Target for this search: a formation energy of -1.943 eV/atom, within 0.070 eV/atom, among 10 crystals of four elements. The candidates are calculated one by one with LDA in CP2K.

From previous calculations, the following values of the volume per atom are known for the candidates.

| candidate | volume per atom (Å³) |
|---|---|
| AlB3As2N2 (Pmm2) | 12.99 |
| ZnInCuSe3 (Cm) | 23.03 |
| Ga3SbPN (P3m1) | 19.19 |
| GaGe2BiTe5 (R3m) | 27.93 |
| TiSiN2F2 (Cmmm) | 10.43 |
| La2TiZnO6 (R-3) | 11.85 |
| AlB7PN7 (Imm2) | 10.01 |
| TiSnSeS3 (P3m1) | 20.32 |
| Sc6AlInN8 (C2/m) | 10.77 |
| Ga3Sb3As2N4 (P3m1) | 18.24 |

Among crystals of four elements, a larger volume per atom has in earlier results mostly gone with a higher formation energy, and the selection is made accordingly.

For Ga3SbPN, the first candidate, the calculation gave -0.088 eV/atom.

The result exceeds the target. The next candidate is therefore TiSiN2F2, whose volume per atom is smaller at 10.43 Å³. Its result was -1.908 eV/atom.

The result matches the target of -1.943 eV/atom, so this is the crystal that was looked for. The search took two runs.